## Screening of crystals of three elements for a chosen value of the minimum direct gap

I ask which of 13 crystals of three elements has a minimum direct gap of 3.5 eV, within 0.1 eV, and calculate the minimum direct gap one candidate at a time with PBE+D3(BJ) in CP2K. For the crystal structures, I relied on a prior relaxation performed with PBEsol.

I use the known mean atomic mass of the candidates, given below, to guide the search.

| candidate | mean atomic mass (u) |
|---|---|
| Si3Ge3N8 (Cc) | 30 |
| Ga5InN6 (Cm) | 46 |
| Ga2InP3 (R3) | 58 |
| CaCO3 (R-3c) | 20 |
| Mg3Se2S (Cmc2_1) | 44 |
| CaCd2Sb2 (P-3m1) | 102 |
| Al2AsP (R3m) | 40 |
| Al2AsP (P3m1) | 40 |
| Ga5As4P (R3m) | 68 |
| SiGe5N8 (Pm) | 36 |
| GaInN2 (P3m1) | 53 |
| B2SbP (R3m) | 44 |
| KAuO2 (Cmcm) | 67 |

Since earlier results for crystals of three elements mostly pair a higher mean atomic mass with a smaller minimum direct gap, I use the mean atomic mass to pick which candidate to try.

I begin with CaCO3 and find a minimum direct gap of 5.1 eV. Too high. A crystal with a higher mean atomic mass comes next, namely Mg3Se2S at 44 u, which gives 2.7 eV. The last two results, joined by a straight line, place the target at a mean atomic mass of roughly 36 u. I take SiGe5N8, whose mean atomic mass of 36 u is closest, and obtain 2.6 eV. Contrary to the rule of thumb, SiGe5N8 lies further from the target, which shows that the mean atomic mass alone does not decide the outcome. With the result below the target, I move to Si3Ge3N8, whose mean atomic mass of 30 u is lower. The calculation gives 3.6 eV. I therefore take this crystal as the one I was looking for, since its result meets the target within the tolerance. In total I made four runs.